To find where the density of states near the Fermi level of HfC (rock salt) equals 0.150 states/eV per atom within 0.008 states/eV per atom, we vary the share of C replaced by N and calculate each setting with PBE in VASP 6.6.1. We compute this quantity only at 0, 25, 75 and 100 %.

We start at 25 % and obtain 0.175 states/eV per atom. Being too high, this result needs a second run to indicate the direction. At 0 %, we obtain 0.134 states/eV per atom. The neighbouring settings 0 % and 25 % bracket the target of 0.150 states/eV per atom, yet both results lie outside the tolerance. Setting 0 % comes closest at 0.134 states/eV per atom. Linear interpolation between the two places the target near 10 %.